We search 11 crystals that contain nitrogen for one with a mean nearest-neighbour distance of 1.816 Å, within 0.030 Å. One candidate at a time is calculated with PBEsol+D3(BJ) in VASP.

We already know the mean atomic mass of each candidate. These values are listed here.

```
candidate         mean atomic mass (u)
LuInN2 (P4/mmm)                   79.5
ZnGeN2 (P-6m2)                    41.5
Ge2N2O (Imm2)                     37.9
Mg2SbN3 (Cmc2_1)                  35.4
BN (wurtzite)                     12.4
ZnSnN2 (P-6m2)                    53.0
Sr3BiN (Pm-3m)                    97.2
GaInSbN (Pmm2)                    80.1
AlB2N3 (P-6m2)                    15.1
ZnSiN2 (P-6m2)                    30.4
CdSiN2 (P-6m2)                    42.1
```

To decide which candidate to try, we use what is known about crystals that contain nitrogen. Earlier results show that those with a higher mean atomic mass mostly have a larger mean nearest-neighbour distance.

Candidate 1 is Mg2SbN3, with a calculated mean nearest-neighbour distance of 2.001 Å.

To lower the result, we choose a lower mean atomic mass. The candidate AlB2N3 (15.1 u) gives 1.588 Å.

Linear estimate from the last two results: mean atomic mass about 26.3 u. The nearest remaining candidate, ZnSiN2 at 30.4 u, gives 1.799 Å.

So the answer is ZnSiN2, with 1.799 Å, found after three runs.